The question is which of 10 vanadium-doped crystals has a change in volume per atom of -3.78 %, within 0.20 %. I answer it by calculating the candidates one after another with CHGNet 0.3.0+D3(BJ) in the chgnet package.

Before choosing, I collected the distance to the site's neighbours of each candidate from earlier calculations, as shown in the following table.

| candidate | crystal structure | defect | mean distance to neighbours (Å) |
|---|---|---|---|
| BaSi6N8O | Imm2 | V-doped, cell of 32 atoms | 1.7986 |
| WMo3Se3S5 | Pm | V-doped, cell of 24 atoms | 2.3944 |
| MgZn2HgTe4 | P-4m2 | V-doped, cell of 32 atoms | 2.5584 |
| MgHfTiO5 | Amm2 | V-doped, cell of 48 atoms | 1.9986 |
| ZrSe2 | CdI2 type | V-doped, cell of 27 atoms | 2.5697 |
| ZrHfSi2O8 | Cm | V-doped, cell of 36 atoms | 1.9575 |
| ZrTi2S6 | P-3m1 | V-doped, cell of 36 atoms | 2.3971 |
| WMoSe3S | P3m1 | V-doped, cell of 24 atoms | 2.4854 |
| Zr2HfTiO8 | I-42m | V-doped, cell of 60 atoms | 2.1678 |
| WMoTeSe3 | P3m1 | V-doped, cell of 24 atoms | 2.5211 |

For vanadium-doped crystals, the change in volume per atom is mostly smaller where the distance to the site's neighbours is larger, according to earlier results. This guided my choice.

First I calculated V-doped BaSi6N8O, and the change in volume per atom is 1.18 %.

Since the result is too high, I moved to V-doped MgZn2HgTe4, whose distance to the site's neighbours is larger at 2.5584 Å. The result is -0.82 %.

The value is above the target. I therefore chose V-doped ZrSe2, with its larger distance to the site's neighbours of 2.5697 Å, and got -3.82 %.

This is the crystal I was looking for, so the search ends after three runs.